## Screening crystals that contain nitrogen by density

Aim: among 11 crystals that contain nitrogen, find one with a density of 10.892 g/cm³, within 0.300 g/cm³. Candidates are calculated one by one with SevenNet-l3i5 in SevenNet. The mean atomic mass of each candidate is already known and is listed below.

\begin{tabular}{lrr}
\hline
candidate & structure & mean atomic mass (u) \\
\hline
Ti3InN & Pm-3m & 54.49 \\
Ti3VCN3 & P4mm & 31.07 \\
ZrTi2WN4 & P-3m1 & 53.35 \\
TaNbCN & Imm2 & 74.97 \\
Si3N4 & P31c & 20.04 \\
MgCdPb2N4 & I-4 & 75.89 \\
In4P3N & R3m & 70.78 \\
W2N & I4\_1/amd & 127.23 \\
TaCu2BrN2 & P-6m2 & 69.33 \\
Hf3NbN4 & Pm-3m & 85.55 \\
Sc2AlN3 & I4/mmm & 26.49 \\
\hline
\end{tabular}

In earlier results for crystals that contain nitrogen, the density was mostly higher where the mean atomic mass was higher. This rule, limited to crystals that contain nitrogen, informs the selection.

Ti3VCN3 is calculated first and gives 5.387 g/cm³.

That is too low, so next comes a crystal with a higher mean atomic mass: In4P3N, at 70.78 u. It gives 5.030 g/cm³.

For In4P3N, the result moved away from the target rather than towards it. Mean atomic mass is therefore not the whole story. The search continues. Since the value is too low, W2N is chosen for its higher mean atomic mass of 127.23 u. Its result is 17.218 g/cm³.

A straight line through the two latest results meets the target at a mean atomic mass of about 97.93 u. Hf3NbN4 (85.55 u) is the nearest still untried, and it gives 12.366 g/cm³.

Linear estimate from the last two results: a mean atomic mass of about 72.89 u. The closest remaining candidate is TaNbCN, at 74.97 u. It gives 10.927 g/cm³.

TaNbCN meets the target with 10.927 g/cm³, after five runs.